Among 15 crystals of space group C2, one with a minimum direct gap of 1.81 eV within 0.10 eV is sought. r2SCAN calculations in GPAW, one candidate at a time. Earlier calculations give the formation energy of each candidate:

```
candidate      formation energy (eV/atom)
LaTa2AlO8                           -3.17
In2Au2SeS3                          -0.45
Si2SnO6                             -2.44
ZnAlInTe2S2                         -0.76
In2CuAgTe2Se2                       -0.44
Si5SnC6                             -0.11
Si5Ge7                               0.21
ZnAl4CdSe8                          -0.98
Pb3As2O8                            -1.42
Li2Ga2TeS3                          -1.07
Ta3NbN4                             -1.29
AlGaCu2Te2Se2                       -0.51
Ti2GeO6                             -2.68
AlGaCu2Se2S2                        -0.75
Ga3In5Te8                           -0.36
```

For crystals of space group C2, earlier results link a higher formation energy mostly to a smaller minimum direct gap. The choice of candidates follows this. Ti2GeO6 first. Its minimum direct gap comes out as 4.35 eV. The value is above the target, so the next candidate has a higher formation energy. This is ZnAl4CdSe8 (-0.98 eV/atom), which gives 2.73 eV. By a straight line through the last two results, the target lies near a formation energy of -0.01 eV/atom. Si5SnC6, at -0.11 eV/atom, comes nearest and gives 1.86 eV. Match found after three runs: this crystal meets 1.81 eV within tolerance.